A density of 3.349 g/cm³, within 0.020 g/cm³, was sought for Rb4CuPBr3 (P-6m2) by varying the pressure. All runs were performed with PBE in GPAW. Runs are restricted to the settings 0, 0.5, 1 and 2 GPa.

The calculation at 0 GPa, the first of the series, gave 2.947 g/cm³. Because pressure raises the density, a value that is too low indicates on which side the next setting should lie. Accordingly, 1 GPa was tried, with a result of 3.170 g/cm³. By a linear estimate, the target is reached at about 1.80 GPa. The run at the nearest setting, 2 GPa, yielded 3.355 g/cm³. The value agrees with the target of 3.349 g/cm³ within the tolerance, and the search was therefore stopped after three runs.